Target: a mean nearest-neighbour distance of 2.339 Å (within 0.009 Å) for ZrC (rock salt). The share of Zr replaced by Ti is varied and each setting is calculated with PBEsol in VASP. The entries for this crystal cover 0, 25, 50, 75 and 100 % and no other settings.

First run: 100 %, giving 2.147 Å.

A value below the target at the end of the range leaves only one direction open. The run with 75 % comes next and gives 2.203 Å.

Drawing a straight line through the last two runs puts the target near 14 %. The closest available setting is 25 %, which gives 2.297 Å.

A linear estimate through the last two points gives about 3 %, so the next run is at 0 %. It yields 2.336 Å.

With this run the target of 2.339 Å is reached within the tolerance, after four runs in all.